## Screening crystals that contain gallium by band gap

Which of 13 crystals that contain gallium has a band gap of 0.581 eV, within 0.100 eV? We calculate the band gap for one candidate at a time with TPSS in VASP. The crystal structures had been relaxed with r2SCAN before these calculations.

The table below lists the known mean atomic mass of each candidate.

```json
[
  {"candidate": "Ga5As4P", "structure": "R3m", "mean atomic mass (u)": 67.9},
  {"candidate": "AlGa2Sb3", "structure": "Imm2", "mean atomic mass (u)": 88.6},
  {"candidate": "AlGa5As2N4", "structure": "P3m1", "mean atomic mass (u)": 48.5},
  {"candidate": "AlGa3B2N6", "structure": "Cm", "mean atomic mass (u)": 28.5},
  {"candidate": "Cr2Ga", "structure": "I4/mmm", "mean atomic mass (u)": 57.9},
  {"candidate": "GaAl3N4", "structure": "Cc", "mean atomic mass (u)": 25.8},
  {"candidate": "Ga3InP4", "structure": "Pm-3m", "mean atomic mass (u)": 56.0},
  {"candidate": "Ga5InAs5P", "structure": "Cm", "mean atomic mass (u)": 72.4},
  {"candidate": "AlGaCdSe4", "structure": "I-4", "mean atomic mass (u)": 75.0},
  {"candidate": "YGaO3", "structure": "P6_3/mmc", "mean atomic mass (u)": 41.3},
  {"candidate": "Ga5InSb5As", "structure": "Cm", "mean atomic mass (u)": 95.6},
  {"candidate": "GaBi2SbTe6", "structure": "Cm", "mean atomic mass (u)": 137.5},
  {"candidate": "HfZnGa2N4", "structure": "I-42m", "mean atomic mass (u)": 54.9}
]
```

For crystals that contain gallium, earlier results suggest that the band gap is mostly smaller where the mean atomic mass is higher. We let this guide the search.

AlGaCdSe4 goes first, with a band gap of 1.838 eV. That is too high, so next comes a crystal with a higher mean atomic mass: Ga5InSb5As, whose mean atomic mass is 95.6 u. It gives 0.000 eV. From the last two results, a straight line reaches the target at a mean atomic mass of about 89.1 u. We take AlGa2Sb3 (88.6 u), the nearest remaining candidate, and get 0.595 eV. This is the crystal we were looking for, and the search ends here.